Among 9 crystals of space group I-4m2, one with a density of 6.96 g/cm³, within 0.10 g/cm³, is wanted. Calculations with SevenNet-0 in SevenNet treat one candidate at a time.

The candidates and their known mean atomic masses appear in the table.

| candidate | mean atomic mass (u) |
|---|---|
| ScGeSbTe2Se2 | 93.2 |
| TiNbO4 | 34.1 |
| TiNbAl2 | 48.7 |
| Al5AsP4 | 33.4 |
| Li2ScInO4 | 29.7 |
| Mg2Cd3O5 | 46.6 |
| In5AsP4 | 77.3 |
| CaMnCoP2 | 43.2 |
| InAu2Pd | 153.8 |

The choice is guided by a trend seen in earlier results for crystals of space group I-4m2. In these, the density is mostly higher where the mean atomic mass is higher.

We begin with In5AsP4, which gives 4.76 g/cm³. Too low a result points to a crystal with a higher mean atomic mass. The choice is ScGeSbTe2Se2, with 93.2 u. It yields 5.39 g/cm³. The value lies below the target. A higher mean atomic mass is called for, and InAu2Pd, at 153.8 u, gives 14.16 g/cm³. The search ends without a match. On the results so far and the rule that guided the search, the wanted crystal should have a mean atomic mass between 93.2 u and 153.8 u. None of the untried candidates lies in that range. The closest result was that of ScGeSbTe2Se2, at 5.39 g/cm³.